Screening point defects in crystals that contain tungsten by maximum gap near the Fermi level

The search covers 13 point defects in crystals that contain tungsten. The goal is a maximum gap near the Fermi level of 0.504 eV within 0.009 eV, calculated for each candidate in turn with PBE+D3(BJ) in VASP. Previous calculations supply the change in volume per atom of all candidates, listed below.

| candidate | crystal structure | defect | change in volume (%) |
|---|---|---|---|
| WMo3S8 | P-6m2 | Nb-doped, cell of 48 atoms | 0.099 |
| W3MoSe4S4 | Cm | As-doped, cell of 24 atoms | -0.987 |
| WSeS | P-6m2 | Bi-doped, cell of 24 atoms | 5.348 |
| WTeSe | P-6m2 | Nb-doped, cell of 24 atoms | 1.049 |
| W2Mo2Te3Se5 | P3m1 | Nb-doped, cell of 36 atoms | 0.288 |
| W4Se7S | P3m1 | Br-doped, cell of 36 atoms | -0.285 |
| WS2 | P6_3/mmc | V-doped, +2.4% biaxial strain in the (0001) plane, cell of 24 atoms | -1.115 |
| WSe2 | P6_3/mmc | As-doped, +2.4% biaxial strain in the (0001) plane, cell of 24 atoms | -1.210 |
| WMoTe2S2 | P3m1 | Sb-doped, cell of 24 atoms | -0.312 |
| WMoS4 | P-6m2 | In-doped, +3% biaxial strain in the (0001) plane, cell of 24 atoms | -0.452 |
| WMoSe2S2 | P3m1 | I-doped, +1.5% biaxial strain in the (0001) plane, cell of 24 atoms | 1.692 |
| W2SeS3 | P3m1 | 12.5% V | -1.069 |
| W4Se3S5 | P3m1 | Cl-doped, cell of 36 atoms | 0.111 |

Past results for point defects in crystals that contain tungsten guide the search. In these crystals a larger change in volume per atom mostly means a smaller maximum gap near the Fermi level. You start with Sb-doped WMoTe2S2, which gives 0.333 eV. Too low, so you choose As-doped WSe2, whose change in volume per atom is smaller at -1.210 %. The calculation gives 0.559 eV. The last two points suggest, on a straight line, a change in volume per atom of roughly -0.991 %. Among the remaining crystals As-doped W3MoSe4S4 is closest, at -0.987 %. Its result is 0.565 eV. With As-doped W3MoSe4S4, the value moves the wrong way. The change in volume per atom does not tell the whole story, so you keep searching. To bring the value down, you take In-doped WMoS4, with a larger change in volume per atom (-0.452 %), and obtain 0.500 eV. The value is close enough to 0.504 eV, so this crystal is the answer.